Calculations with PBEsol in Quantum ESPRESSO are used to find at which biaxial strain in the (001) plane the minimum direct gap of Li4ZrTiSi2O10 (P4mm) comes to 3.692 eV, within 0.030 eV. The choice of setting is limited to -2.4, -1.2, 0, +1.2 and +2.4 %.

We start at 0 %. The result is 3.573 eV.

Too low. A second run at +2.4 % is needed to see the trend. It gives 3.301 eV.

Drawing a straight line through the last two results gives about -1.1 %. At -1.2 %, the nearest setting, the result is 3.704 eV.

The result meets the target of 3.692 eV within the tolerance. The search ends after three runs.